## Search among crystals of space group Im-3m that contain tungsten by lattice parameter a

Among 9 crystals of space group Im-3m that contain tungsten, a crystal with a lattice parameter a of 6.43 Å within 0.01 Å is sought. The lattice parameter a is calculated for one candidate at a time, with PET-OMat-S in UPET. The mean atomic mass is already known for each candidate and is listed below.

\begin{tabular}{lr}
\hline
candidate & mean atomic mass (u) \\
\hline
Au5W3 & 192 \\
Fe5W3 & 104 \\
Ag5W3 & 136 \\
Ta5W3 & 182 \\
W3Mo5 & 129 \\
TaAg4W3 & 145 \\
CoW7 & 168 \\
Ti5W3 & 99 \\
Au7W & 195 \\
\hline
\end{tabular}

For crystals of space group Im-3m that contain tungsten, earlier results indicate that the lattice parameter a is mostly larger where the mean atomic mass is higher. Candidates are chosen accordingly.

A value of 6.58 Å is calculated for the first candidate, Au7W. As the last value lies above the target, CoW7, with a lower mean atomic mass of 168 u, follows. It yields 6.30 Å. By linear estimate, the target corresponds to a mean atomic mass of about 181 u. The next candidate is therefore Ta5W3, whose mean atomic mass is 182 u. It gives 6.52 Å. In total, three runs were made. According to the results and the rule of the search, the mean atomic mass of the wanted crystal should lie between 168 u and 182 u. Since no untried candidate has a value in that range, the search is stopped. The nearest result was that of Ta5W3, 6.52 Å.